The task is to find the biaxial strain in the (001) plane at which AgGaS2 (I-42d) has a volume per atom of 21.593 Å³, within 0.030 Å³, using MACE-MPA-0 in MACE. The choice is limited to -4.5, -3, -1.5 and 0 %, since runs are possible only there.

The search starts at 0 %, which gives 22.223 Å³.

The value so far is too high. Since stretching a crystal usually gives it more volume, the next setting is -1.5 %, which gives 22.031 Å³.

A linear estimate from the last two runs puts the target near -4.9 %. The closest available setting is -4.5 %, which gives 21.590 Å³.

The search therefore ends, since the result is within the tolerance.